**Pressure and the density of MnSe (rock salt)**

At which pressure does the density of MnSe (rock salt) reach 5.83 g/cm³, within 0.02 g/cm³? This is answered by calculations with PBE in GPAW 26.7.0. For this question, the available settings are 0, 2, 4 and 6 GPa only.

We begin at 0 GPa, which yields 5.67 g/cm³. So far the value is too low. It is known that pressure raises the density. The search therefore moves to 2 GPa, with the result 5.83 g/cm³. The result lies within the tolerance of the target value, and the search stops after two runs.